Here 9 crystals that contain mercury are screened for a net spin moment per atom of 1.81 μB, within 0.07 μB. The net spin moment per atom of each candidate is computed separately with r2SCAN in the unnamed plane-wave code.

For each candidate, the volume per atom is available from earlier calculations. The table that follows gives these values.

```
candidate                  volume per atom (Å³)
MgCoHg2O4 (Cm)                            14.15
Mg2CuHg3O6 (C2/m)                         13.30
MnHgO3 (cubic perovskite)                 10.63
Mn2CdHgS4 (P3m1)                          23.95
NaGdInHg (P4/nmm)                         25.30
Mn2HgIr4Ge (R-3m)                         14.74
MnHg2ReO6 (Fm-3m)                         12.14
MnHg (CsCl type)                          18.46
NaEuInHg (P4/nmm)                         27.39
```

For crystals that contain mercury, earlier results link volume per atom and net spin moment per atom. Those with a larger volume per atom mostly have a larger net spin moment per atom. This relation guides the choice.

1. MgCoHg2O4 is calculated first. The result is 0.00 μB.
2. A result that is too low calls for a larger volume per atom. The candidate NaEuInHg has 27.39 Å³. It yields 1.79 μB.

This crystal is therefore the one that was sought.